# Search for a wanted Young's modulus among crystals of space group Pm

The goal is a Young's modulus of 42 GPa, within 2 GPa, and the candidates are 9 crystals of space group Pm. Calculations with MACE-MPA-0+D3(BJ) in MACE are done for one candidate at a time.

From earlier calculations, the volume per atom is already known for each candidate. The values are as follows.

| candidate | volume per atom (Å³) |
|---|---|
| MgZn2CdO4 | 13.1 |
| Y2AlGaIn2N6 | 11.9 |
| Al3SbAs2 | 24.5 |
| In7BAs2P6 | 24.5 |
| MgZn2CdS4 | 21.5 |
| Al5Ga2InTe3Se5 | 27.4 |
| Ga2In6Te3Se5 | 30.5 |
| Sb2Te2Se | 29.8 |
| MgZn2CdSe4 | 25.1 |

In earlier results for crystals of space group Pm, the volume per atom and the Young's modulus mostly move in opposite directions, so that a larger volume per atom tends to mean a lower Young's modulus. The candidates are picked with this in mind.

The first candidate is Y2AlGaIn2N6, and its Young's modulus comes out at 194 GPa. This is too high, so the next candidate has a larger volume per atom: Ga2In6Te3Se5, whose volume per atom is 30.5 Å³. It gives 34 GPa. A linear estimate puts the target at a volume per atom of about 29.6 Å³. Of the remaining crystals, Sb2Te2Se comes closest with 29.8 Å³, and its calculation gives 43 GPa. This crystal meets the requirement, and the search ends here.